Target: a defect formation energy of -1.264 eV ± 0.100 eV, among 9 point defects in crystals that contain indium. Each defect formation energy is calculated individually with PET-MAD-S 1.6+D3(BJ) in UPET.

The maximum shift of a host atom of each candidate is known from earlier calculations:

```
candidate    crystal structure                                                                         defect  max. shift of a host atom (Å)
Ga2In4As3P3                 Cm                                     In vacancy (site 1 of 4), cell of 23 atoms                           0.42
AlGaIn2Sb4                  Pm                                              Al interstitial, cell of 33 atoms                           2.65
InSb3S6                    R3m                                      S vacancy (site 2 of 6), cell of 29 atoms                           0.36
GaInS2                     R3m                                            In-on-Ga antisite, cell of 28 atoms                           0.16
In2SbAs                  P-4m2                                                   As vacancy, cell of 31 atoms                           0.44
Al2Ga3InN6                P3m1                              In-on-Ga antisite (site 2 of 3), cell of 36 atoms                           0.16
Ga3In2As5                  R3m                                              In interstitial, cell of 31 atoms                           2.47
AlInCu2Se4                 I-4                                     Cu vacancy (site 2 of 2), cell of 31 atoms                           0.10
ScAlInN3                  P3m1  Sc-on-Al antisite, −1.5% biaxial strain in the (0001) plane, cell of 24 atoms                           0.09
```

Among point defects in crystals that contain indium, a larger maximum shift of a host atom has mostly gone with a higher defect formation energy in earlier results. The search uses this to pick candidates.

For the In vacancy in Ga2In4As3P3, the first candidate, the calculated defect formation energy is 4.186 eV. The result is above the target. We move to a smaller maximum shift of a host atom and try the Sc-on-Al antisite in ScAlInN3 (0.09 Å), which gives -1.326 eV. It is the crystal that was looked for, found after two runs.